We seek, among 10 crystals of four elements, a crystal with a minimum direct gap of 0.910 eV. A deviation of 0.100 eV is accepted. Each candidate is calculated separately with PBEsol, using the unnamed plane-wave code.

Each candidate's formation energy is available from earlier calculations. These values appear in the table that follows.

```
candidate   structure  formation energy (eV/atom)
HfAlCN           P3m1                      -0.438
KLuMgH6          P3m1                      -0.245
B4SbAsP2           Cm                      -0.043
Ba2ZrHfO6      P4/mmm                      -3.404
HfTiPb2O6        P4mm                      -2.474
AlIn5As3P3       P3m1                      -0.231
Mg2Cd4SeS5       P3m1                      -0.882
Ag5PS4Cl2        Amm2                      -0.299
Sc3GaIn2N6       C2/m                      -0.948
Y2Al5GaN8      P4/mmm                      -1.033
```

Earlier results for crystals of four elements show a pattern. Those with a higher formation energy mostly have a smaller minimum direct gap. This guides the choice of candidates. The first candidate is Ba2ZrHfO6. Its minimum direct gap comes out as 3.425 eV. The value is too high. A higher formation energy is called for, so Mg2Cd4SeS5 comes next (-0.882 eV/atom). The result is 0.935 eV. The result matches the target of 0.910 eV. This crystal is the one sought.